**Searching crystals of space group Cm for a target band gap on the k-point mesh**

The aim is to find, among 10 crystals of space group Cm, a crystal whose band gap on the k-point mesh is 4.75 eV within 0.20 eV. We use PBE+U in VASP and calculate one candidate at a time. Gaps under 0.1 eV are given as zero.

Earlier calculations give the formation energy for every candidate, as listed here.

| candidate | formation energy (eV/atom) |
|---|---|
| Sr4Mg3NiF16 | -3.841 |
| Cs2V4CrO13 | -2.314 |
| MgCr3Fe2O8 | -2.272 |
| BaCa3Mn4F16 | -3.539 |
| KV4Bi5O18 | -2.064 |
| VMn2PO7 | -2.463 |
| NaMnSn3O8 | -2.027 |
| ZrMn9O15 | -2.036 |
| KHf2FeF11 | -3.749 |
| RbV4O8 | -2.490 |

Among crystals of space group Cm, a higher formation energy has in earlier results mostly gone with a smaller band gap on the k-point mesh, and we use this to pick the next candidate.

The first candidate is BaCa3Mn4F16, and its band gap on the k-point mesh comes out as 3.44 eV.

The result is below the target. Next is Sr4Mg3NiF16, with a lower formation energy of -3.841 eV/atom, which gives 5.28 eV.

A linear estimate from the last two results places the target near a formation energy of -3.754 eV/atom. The closest remaining candidate is KHf2FeF11, with -3.749 eV/atom. It gives 4.64 eV.

This is the crystal we were after, which ends the search after three runs.